# Adjusting pressure to reach a chosen density in AlIn2SbAs2 (P3m1)

Target: a density of 5.30 g/cm³ for AlIn2SbAs2 (P3m1), within 0.01 g/cm³. To get there, the pressure is changed and each run is calculated in UPET with PET-MAD-S 1.6. Calculations are limited to 0, 1, 2 and 3 GPa.

Beginning with 0 GPa, the value comes out at 5.12 g/cm³. Pressure raises the density. With the value too low, that points to 1 GPa as the next setting. Result: 5.21 g/cm³. On a linear estimate the target lies at about 2.0 GPa. The closest setting that can be run is 2 GPa: 5.30 g/cm³. Close enough to 5.30 g/cm³. Stopped after three runs.